We want the thickness of a film with (010) faces that brings the ionisation energy of Y2AlGaN4 (Cm) to 3.69 eV, allowing 0.01 eV either way. Calculations with PBEsol in VASP settle this. The settings we can compute are limited to 3.5, 5.2, 7 and 8.7 Å.

The starting point is 5.2 Å, with a result of 3.73 eV. This is above the target, and one point is not enough to show which way to move. A second run at 8.7 Å gives 3.61 eV. The runs at 5.2 Å and 8.7 Å fall on either side of the target, so we go to 7 Å in between and obtain 3.69 eV. This is close enough to the target of 3.69 eV, and the search ends after three runs.